Out of 10 crystals that contain tantalum, we want the one with an elastic constant C11 of 228.5 GPa within 8.0 GPa. The elastic constant C11 comes from PET-OMat-S calculations in UPET, done candidate by candidate. For each candidate, the mean nearest-neighbour distance is known from earlier calculations and is given in the following table.

<table>
<tr><th>candidate</th><th>mean nearest-neighbour distance (Å)</th></tr>
<tr><td>Li2TaAsO6 (R3)</td><td>1.898</td></tr>
<tr><td>TaAl2Pt (I4/mmm)</td><td>2.821</td></tr>
<tr><td>TaCr4C5 (R-3m)</td><td>2.072</td></tr>
<tr><td>TaNb3 (P4/mmm)</td><td>2.873</td></tr>
<tr><td>TaNbCrN3 (P3m1)</td><td>2.130</td></tr>
<tr><td>TiTaIrMo (F-43m)</td><td>2.743</td></tr>
<tr><td>TaWMoC2 (R3m)</td><td>2.149</td></tr>
<tr><td>TaMo2 (P4/mmm)</td><td>2.764</td></tr>
<tr><td>Zr2TaC (P6_3/mmc)</td><td>2.497</td></tr>
<tr><td>Ta2CoCu (P4/mmm)</td><td>2.689</td></tr>
</table>

Earlier results for crystals that contain tantalum show that those with a larger mean nearest-neighbour distance mostly have a lower elastic constant C11. We use this to guide the choice among the candidates.

1. We start with Zr2TaC, which gives 248.3 GPa.
2. Above target, so we go to TiTaIrMo, whose mean nearest-neighbour distance is larger at 2.743 Å. Result: 400.9 GPa.
3. With TiTaIrMo we went further from the target instead of closer. The mean nearest-neighbour distance clearly does not decide everything, but we continue. To bring the value down we choose a larger mean nearest-neighbour distance: TaNb3 has 2.873 Å and gives 222.6 GPa.

This is close enough to the target of 228.5 GPa, and the search ends with this crystal after three runs.